We now ask which of 13 crystals of four elements has a maximum zone-centre phonon frequency without LO shift of 544.0 cm⁻¹, within 20.0 cm⁻¹, calculating the maximum zone-centre phonon frequency without LO shift for one candidate at a time with SevenNet-0 in SevenNet. Each candidate's mean nearest-neighbour distance is already available from earlier calculations, and the table below sets these values out.

| candidate | mean nearest-neighbour distance (Å) |
|---|---|
| Mg2ScPO2 (I4/mmm) | 2.188 |
| Hf2Ru2AsP (P-6) | 2.532 |
| HfVCoSi2 (I-4m2) | 2.450 |
| Sr3CaHF7 (Amm2) | 2.466 |
| LaTiSO2 (P4/mmm) | 2.249 |
| ScFe2CuS4 (P4/mmm) | 2.362 |
| Zr2TiPb3O9 (Amm2) | 2.078 |
| Th2SbPTe2 (P-4m2) | 3.132 |
| Be3HgSe2S2 (P3m1) | 2.199 |
| Zn2Al3GaO8 (Cm) | 1.917 |
| AlGa2SbAs2 (Imm2) | 2.525 |
| Ru2SnPbO6 (P4/mmm) | 2.143 |
| Y3Sc2InN6 (Cm) | 2.331 |

For crystals of four elements, earlier results suggest that the mean nearest-neighbour distance and the maximum zone-centre phonon frequency without LO shift tend to move in opposite directions: a larger mean nearest-neighbour distance mostly comes with a lower maximum zone-centre phonon frequency without LO shift. This helps us choose among the candidates. For the first candidate, ScFe2CuS4, the maximum zone-centre phonon frequency without LO shift comes to 377.4 cm⁻¹. Since the value is too low, the search turns to a smaller mean nearest-neighbour distance, choosing Zr2TiPb3O9 (2.078 Å). It gives 744.1 cm⁻¹. If we draw a straight line through the last two results, the target falls at a mean nearest-neighbour distance of roughly 2.233 Å. The closest remaining candidate is LaTiSO2, at 2.249 Å, which yields 405.5 cm⁻¹. By a linear estimate from the last two results, the target should lie at a mean nearest-neighbour distance of about 2.179 Å. The candidate left that comes nearest is Mg2ScPO2, with 2.188 Å, and its result is 453.6 cm⁻¹. As the last result is too low, we pick Ru2SnPbO6, whose mean nearest-neighbour distance of 2.143 Å is smaller, and find 542.9 cm⁻¹. The result lies close enough to the target of 544.0 cm⁻¹, and this crystal is therefore the one sought.